### LuNi2 (cubic Laves) and its transverse strain: a scan of strain along [001] under uniaxial stress

The transverse strain of LuNi2 (cubic Laves) is calculated at several values of strain along [001] under uniaxial stress with PET-OMAD-S in UPET 0.3.1, until it reaches 0.31 % to within 0.06 %. The settings open to calculation are limited to -1.6, -0.8, +0.8 and +1.6 %.

At +0.8 %, the first calculation gives −0.28 %.

At this stage the result is too low. It is known that a crystal that is stretched in one direction usually shrinks across it, so the search moved to −0.8 %, which gave 0.28 %. This meets the target within the tolerance, so the search is complete after two runs.